Calculations with MACE-MPA-0 in MACE 0.3.16 were used to find at which strain along [0001] under uniaxial stress the volume per atom of Si7Sn (P3m1) came to 22.279 Å³, within 0.030 Å³. Runs were possible only at 0, +1.2, +2.4 and +3.6 %.

The starting point was 0 %, where the value came out as 22.217 Å³.

The value so far was too low. Since stretching a crystal usually gives it more volume, the next run used +1.2 %, which gave 22.365 Å³. The search closed with no setting inside the tolerance. The results for 0 % and +1.2 %, two neighbouring settings, lay on either side of 22.279 Å³. Of these, 0 % was closer, giving 22.217 Å³. A linear estimate put the target at roughly +0.5 %.